### Tuning the change in volume per atom of Rb2SnCl6 (Fm-3m) by pressure

The aim was to find the pressure at which Rb2SnCl6 (Fm-3m) attained a change in volume per atom of -7.3 % within 0.3 %. Calculations were performed with SCAN in VASP. Only the settings 0.5, 1, 1.5 and 2 GPa were available for the calculations.

The first run, at 1 GPa, gave -5.2 %. The first value was too high. To find the direction of change, a run at 2 GPa was added, yielding -9.0 %. A straight line through the last two runs reached the target at about 1.55 GPa. The nearest available setting, 1.5 GPa, gave -7.3 %. The run at 1.5 GPa gave -7.3 %, which met the target of -7.3 %, after three runs in total.